Setting the lattice parameter a of Se (P3_221) by adjusting the pressure

Here the goal is a lattice parameter a of 3.830 Å for Se (P3_221), within 0.020 Å, and the setting to vary is pressure. All runs use PBE+D3 in GPAW 26.7.0. As for the grid, it covers 0, 2, 4 and 6 GPa and nothing in between, since no other settings could be run.

At 0 GPa, the first calculation comes out at 4.159 Å.

Given that pressure usually shortens the lattice parameters and that the result is too high, 4 GPa is next. That run returned 3.891 Å.

That moved the right way but not far enough, so the next run is at 6 GPa, further on. It gives 3.820 Å.

With that, the target is met within tolerance and no further runs are needed.

To hit 3.830 Å exactly, interpolation between runs suggests about 5.72 GPa.

The full list of runs, kept in the order they were carried out, is below.

| pressure (GPa) | a (Å) |
|---|---|
| 0 | 4.159 |
| 4 | 3.891 |
| 6 | 3.820 |